## Finding the pressure that gives GeO2 (rutile) the wanted lattice parameter a

Calculations with LAMMPS at the rigid-ion Morse level are employed to determine the pressure at which the lattice parameter a of GeO2 (rutile) equals 4.40 Å within 0.01 Å. In practice this question can only be addressed at 0, 4, 8 and 12 GPa, since these are the only settings at which runs are possible.

The first run, at 0 GPa, gives 4.43 Å. The result so far was too high, and since pressure usually shortens the lattice parameters, the next run used 4 GPa, which gave 4.40 Å. This lies within the tolerance, and the search ended there.